This search covers 11 crystals of three elements and looks for a maximum zone-centre phonon frequency without LO shift of 183 cm⁻¹ within 20 cm⁻¹, using PET-OMat-S as implemented in UPET for one candidate after another. From earlier calculations we already know the mean nearest-neighbour distance of every candidate. Here they are:

| candidate | mean nearest-neighbour distance (Å) |
|---|---|
| KGeI3 (R3m) | 2.9528 |
| PdRuSi2 (P2_1) | 2.4673 |
| Ga3AsP2 (P3m1) | 2.3989 |
| Ge5Te3Se2 (R-3m) | 2.9215 |
| SrAg2S2 (I4_1/amd) | 2.5111 |
| Na2InTl (F-43m) | 3.2832 |
| HfGeO4 (Cmmm) | 1.9584 |
| Pt4GeSe5 (R-3m) | 2.6475 |
| TiRu2W (P4/mmm) | 2.6511 |
| MnIn2O4 (spinel) | 2.1526 |
| Ga3As2N5 (I-4m2) | 2.0285 |

Earlier results tell us that for crystals of three elements, the maximum zone-centre phonon frequency without LO shift is mostly lower when the mean nearest-neighbour distance is larger. That guides the choice here.

First up is KGeI3, with a result of 150 cm⁻¹.

To bring the value up we choose a smaller mean nearest-neighbour distance: Ge5Te3Se2 has 2.9215 Å and gives 185 cm⁻¹.

That meets the target of 183 cm⁻¹ within the tolerance, and the search stops here.